Among 11 crystals that contain iron, we searched for one with a volume per atom of 13.52 Å³ to within 0.60 Å³. Each candidate was calculated in turn with PET-OMat-S as implemented in UPET. Each candidate is listed below with its known mean atomic mass.

```
candidate         structure  mean atomic mass (u)
BaAl9Fe2             P6/mmm                  41.0
Na2FeSnS4             I-42m                  43.6
Li2MnFeO4             I-4m2                  23.6
AlGa2Fe9             I4/mmm                  55.8
ScFeTe3    cubic perovskite                  96.7
FeCo                   R-3m                  57.4
ZrFePd                 Imma                  84.5
MnFeNi5Ir              Pmm2                  74.6
MnFeB8                 C2/m                  19.7
Fe3GePb2              P-6m2                 109.1
Fe3SO6                   R3                  29.6
```

For crystals that contain iron, earlier results indicate that the volume per atom is mostly larger where the mean atomic mass is higher. The choice of candidates follows this trend.

The first calculation, for Na2FeSnS4, gave 25.34 Å³. Since the value was above the target, we chose a crystal with a lower mean atomic mass. The choice was MnFeB8, at 19.7 u, which gave 7.30 Å³. The last two results define a straight line that reaches the target at a mean atomic mass of about 27.9 u. The nearest remaining candidate, Fe3SO6 with 29.6 u, gave 12.57 Å³. With the result below the target, we turned to BaAl9Fe2, whose mean atomic mass of 41.0 u is higher. It yielded 18.41 Å³. The search ended without a match. Given the results so far and the rule that guided the search, the wanted crystal should have a mean atomic mass between 29.6 u and 41.0 u. None of the untried candidates falls within this interval. The closest result was that of Fe3SO6, at 12.57 Å³.